Searching crystals that contain gallium for a wanted electronic permittivity

Which of 11 crystals that contain gallium has an electronic permittivity of 5.330, within 0.200? To answer this, we run r2SCAN calculations in the unnamed code, one candidate at a time. From earlier calculations, I already know the band gap of every candidate:

| candidate | structure | band gap (eV) |
|---|---|---|
| Al5GaAs3P3 | P3m1 | 1.7 |
| Sc3GaIn2N6 | R3 | 2.0 |
| Al2Ga2As3P | P-4m2 | 1.6 |
| Sc3GaO6 | R-3 | 4.8 |
| ZnGa2GeN4 | I-42m | 2.1 |
| LiGa2AgSe4 | I-4 | 1.8 |
| Ga2InP3 | I-4m2 | 1.6 |
| YGa2N3 | P3m1 | 1.7 |
| ScGa2N3 | Imm2 | 2.8 |
| Sc3AlGaN5 | Imm2 | 1.2 |
| GaCd2AgS4 | I-42m | 1.5 |

To choose the next candidate, I rely on earlier results for crystals that contain gallium: those with a larger band gap mostly have a lower electronic permittivity.

We begin the search with Sc3GaIn2N6. Its electronic permittivity comes out as 6.276.

Since the last value is too high, the next candidate is ScGa2N3, with a larger band gap of 2.8 eV. We obtain 5.882.

This is above the target, so we pick a crystal with a larger band gap next: Sc3GaO6, with a band gap of 4.8 eV. It gives 4.168.

For the target of 5.330, the rule and the results so far narrow the band gap to the range between 2.8 eV and 4.8 eV. None of the remaining candidates lies in that range, so the search finds no crystal. ScGa2N3's value of 5.882 is the closest I obtain.